Among 14 films that contain oxygen, we are looking for one with an electron affinity of 5.840 eV, within 0.200 eV. We compute the electron affinity for one crystal after another, using HSE06@PBE in GPAW 26.7.0. These calculations use structures that were relaxed with a different method, r2SCAN.

We start from what earlier calculations tell us about the band gap of each candidate:

| candidate | crystal structure | film | band gap (eV) |
|---|---|---|---|
| ZrO2(100) | P4_2/nmc | 7.2 Å | 5.369 |
| TaNbO5(010) | P2_1/m | 3.8 Å | 4.702 |
| HfSnO4(100) | Cmmm | 13.5 Å | 3.178 |
| ZnO(10-10) | wurtzite | 8.4 Å | 2.668 |
| MgZnO2(010) | Cm | 6.5 Å | 3.872 |
| BaO2(001) | I4/mmm | 13.7 Å | 3.994 |
| KClO3(11-20) | R3m | 14.3 Å | 6.679 |
| PbSO3(010) | P2_1/m | 10.8 Å | 4.165 |
| CaLi2SiO4(100) | I-42m | 7.6 Å | 5.373 |
| BSbO4(110) | I4_1/amd | 4.4 Å | 3.243 |
| In2O3(010) | Pbcn | 8.3 Å | 1.646 |
| Li2GeO3(100) | Cmc2_1 | 9.7 Å | 5.647 |
| SnO2(001) | Pbcn | 5.2 Å | 2.429 |
| LiNbO3(11-20) | R3c | 10.3 Å | 5.119 |

Earlier results for films that contain oxygen show that those with a larger band gap mostly have a smaller electron affinity, and we use this to guide the choice.

Our first choice is LiNbO3(11-20), and we get 3.045 eV. This is below the target. The next crystal is HfSnO4(100), whose band gap of 3.178 eV is smaller. It gives 5.530 eV. A straight line through the last two results puts the target at a band gap of about 2.936 eV. Of the crystals left, ZnO(10-10) comes closest with 2.668 eV, and it gives 4.570 eV. That went the wrong way: ZnO(10-10) took us away from the target. The band gap is only a rough guide. With the value below the target, In2O3(010) is tried next for its smaller band gap of 1.646 eV. The result is 5.968 eV. That matches the target of 5.840 eV, and we can stop after four runs.